## Search among crystals of three elements for a given mean nearest-neighbour distance

The task is to find, among 10 crystals of three elements, one with a mean nearest-neighbour distance of 2.491 Å within 0.030 Å. Candidates are calculated one by one with MACE-MPA-0 in MACE.

Known values of the mean atomic mass for all candidates:

<table>
<tr><th>candidate</th><th>structure</th><th>mean atomic mass (u)</th></tr>
<tr><td>GaCuTe2</td><td>I-42d</td><td>97.1</td></tr>
<tr><td>CeNiSn</td><td>Pnma</td><td>105.8</td></tr>
<tr><td>Ta4Nb2N3</td><td>Cm</td><td>105.7</td></tr>
<tr><td>Mg3Zr2O7</td><td>I4/mmm</td><td>30.6</td></tr>
<tr><td>FeGePb</td><td>P4_2/mcm</td><td>111.9</td></tr>
<tr><td>Ru2Si3Ge</td><td>Pn-3m</td><td>59.8</td></tr>
<tr><td>BaBrCl</td><td>P4/nmm</td><td>84.2</td></tr>
<tr><td>Na4Br2O</td><td>I4/mmm</td><td>38.3</td></tr>
<tr><td>Ti4AlN5</td><td>R-3m</td><td>28.8</td></tr>
<tr><td>Cu6PtRh</td><td>P-6m2</td><td>84.9</td></tr>
</table>

Earlier results for crystals of three elements show that those with a higher mean atomic mass mostly have a larger mean nearest-neighbour distance. This guides the choice among the candidates.

The search starts with Cu6PtRh, which gives 2.606 Å. This is too high, so the next candidate has a lower mean atomic mass: BaBrCl, at 84.2 u. It gives 3.189 Å. For BaBrCl, the result moved the wrong way. The mean atomic mass is therefore not the only guide. Since the value lies above the target, Ti4AlN5 is chosen next for its lower mean atomic mass of 28.8 u. It yields 2.083 Å. Since the value lies below the target, Ru2Si3Ge is chosen next for its higher mean atomic mass of 59.8 u. It yields 2.486 Å. Its result meets the target of 2.491 Å within the tolerance, and the search among the crystals ends.